The search described here concerns the pressure at which the volume per atom of WSi2 (I4/mmm) attains 13.49 Å³, allowing a deviation of 0.02 Å³. It relies on calculations with r2SCAN, run in GPAW 26.7.0. For this purpose, computations are limited to the values 0, 1.5, 3, 4.5 and 6 GPa.

An initial calculation at 1.5 GPa yields 13.39 Å³. The result so far is too low. The relation that pressure lowers the volume per atom determines the side on which the search continues, and the calculation at 0 GPa yields 13.48 Å³. The result is therefore close enough to the target of 13.49 Å³, and the search ends after two runs.